We look for a crystal with a density of 6.346 g/cm³, within 0.500 g/cm³, among 14 crystals of two elements. Each candidate is calculated separately with r2SCAN, using VASP.

For all candidates, the mean atomic mass is known in advance, as shown below.

\begin{tabular}{lr}
\hline
candidate & mean atomic mass (u) \\
\hline
NiS (rock salt) & 45 \\
PtW (P4/mmm) & 189 \\
CuSe (rock salt) & 71 \\
W2Ge (P-31m) & 147 \\
NaAu3 (Fm-3m) & 153 \\
TbTe (rock salt) & 143 \\
Ag2Sn3 (P-3m1) & 114 \\
Sn3N4 (P31c) & 59 \\
Al2O3 (Cmcm) & 20 \\
GeC (Pmma) & 42 \\
CsO (Immm) & 74 \\
TiNb (P-3m1) & 70 \\
RhIr (Pmm2) & 148 \\
Pd7Se2 (P2\_1/c) & 100 \\
\hline
\end{tabular}

Previous work on crystals of two elements indicates that a higher mean atomic mass usually accompanies a higher density. This relation helps decide which candidate to try next.

The search starts with RhIr. Its calculated density is 17.484 g/cm³. To bring the value down toward the target, we move to a lower mean atomic mass with GeC, whose mean atomic mass is 42 u. Its result is 5.737 g/cm³. Joining the last two results with a straight line points to a mean atomic mass of about 47 u. Among those still untried, NiS (45 u) is nearest, and its result is 5.785 g/cm³. The value is below the target. The next candidate therefore has a higher mean atomic mass: Sn3N4, at 59 u, gives 5.774 g/cm³. The result for Sn3N4 moved away from the target, contrary to the rule of thumb, so the mean atomic mass is evidently not all that counts. The search continues. Since the last result is too low, TiNb is chosen next for its higher mean atomic mass of 70 u. The calculation gives 6.532 g/cm³. Its result matches the target of 6.346 g/cm³ within the tolerance, so the search stops after five runs with this crystal.